Biaxial strain in the (001) plane and the minimum direct gap of ZnBeTeS (Cm)

Calculations with HSE06@PBE in GPAW 26.7.0 are used to identify the biaxial strain in the (001) plane that brings the minimum direct gap of ZnBeTeS (Cm) to 2.615 eV, within 0.008 eV. The calculations rest on crystal structures obtained beforehand by relaxation with r2SCAN. Only the settings -1.6, -0.8, 0, +0.8 and +1.6 % are accessible to calculation.

The first run, at −1.6 %, gives 2.529 eV. Because the initial run employed an extreme setting and its result fell short of the target, the search can continue in one direction only. The setting −0.8 % is taken next and yields 2.611 eV. The result is therefore close enough to the target of 2.615 eV, and the search ends after two runs.